Target: a volume per atom of 22.666 Å³ for GaInS3 (Cmc2_1), give or take 0.040 Å³. The setting to find is the biaxial strain in the (010) plane. Calculations are done with r2SCAN+D3(BJ) in the unnamed code. The available settings are -1.5, -0.75, 0, +0.75 and +1.5 %. There are no runs at any other setting.

The first run is at 0 % and gives 22.261 Å³.

We know that stretching a crystal usually gives it more volume. With the current value too low, that points to +1.5 %, and the run there gives 22.665 Å³. That is close enough to 22.666 Å³, within the tolerance, so the search ends after two runs.